Identifying a crystal with a chosen formation energy among crystals that contain ruthenium

This search targets a formation energy of −1.51 eV/atom, within 0.10 eV/atom, among 10 crystals that contain ruthenium. Each candidate is calculated separately with MACE-MPA-0 in MACE.

The following table gives the known mean atomic mass of every candidate.

| candidate | structure | mean atomic mass (u) |
|---|---|---|
| Cu2AgRu | P4/mmm | 84.01 |
| CaRu2PbO6 | Imm2 | 54.54 |
| TaRu2Ge | P4/mmm | 113.93 |
| Sr2TiRuO6 | I4/m | 42.02 |
| TaNbCo5Ru | Pmm2 | 83.70 |
| Co2IrRuSi4 | Pm | 65.44 |
| La2AlRuO6 | P4/mmm | 50.19 |
| PdRuSi | P-62m | 78.52 |
| RuPb2BiO6 | Fm-3m | 82.04 |
| RhRu | R-3m | 101.99 |

The choice of the next candidate follows a trend seen in earlier results for crystals that contain ruthenium: a higher mean atomic mass mostly accompanies a higher formation energy.

For PdRuSi, the first candidate, the formation energy comes out as −0.46 eV/atom.

Since the value lies above the target, we choose CaRu2PbO6, a crystal with a lower mean atomic mass (54.54 u). It returns −1.50 eV/atom.

This crystal meets the target of −1.51 eV/atom within the tolerance, so the search stops here.